Our candidates are 13 crystals of space group P-43m. The goal is an effective electron mass of 0.092 mₑ, within 0.020 mₑ. Each calculation uses r2SCAN in VASP and covers one crystal.

Earlier calculations give the minimum direct gap of each candidate. Here they are.

| candidate | minimum direct gap (eV) |
|---|---|
| Y2Mg3Bi4 | 1.7 |
| Ga3InAs4 | 0.5 |
| Cu4I3Cl | 1.4 |
| Mg4TeSe3 | 2.7 |
| Y2Mg3P4 | 2.1 |
| Sr4Cl5F3 | 5.8 |
| NaSrIn3P4 | 0.6 |
| Ti4PdPt3Sn4 | 0.8 |
| Li4SO | 3.6 |
| Sn3As4 | 0.8 |
| Si5Sn3 | 0.8 |
| YAl3N4 | 3.7 |
| Al4AsP3 | 1.6 |

To choose, we use what earlier results show for crystals of space group P-43m. Those with a larger minimum direct gap mostly have a larger effective electron mass as well. First up is Sr4Cl5F3, with an effective electron mass of 0.459 mₑ. This is too high, so we go to a crystal with a smaller minimum direct gap. That is YAl3N4, with 3.7 eV. Its result is 0.269 mₑ. From the last two results, a straight line points to a minimum direct gap of roughly 1.7 eV. We take Y2Mg3Bi4, with 1.7 eV, as the closest. It gives 0.417 mₑ. For Y2Mg3Bi4, the value went the wrong way. The rule of thumb did not hold here. The minimum direct gap is only part of the story, so we continue. We are above the target. So we look for a smaller minimum direct gap. Ga3InAs4, at 0.5 eV, gives 0.035 mₑ. Draw a straight line through the last two results. It reaches the target near a minimum direct gap of 0.7 eV. The closest remaining candidate is NaSrIn3P4 (0.6 eV), and it gives 0.080 mₑ. That is close enough to 0.092 mₑ. This crystal is the one we wanted.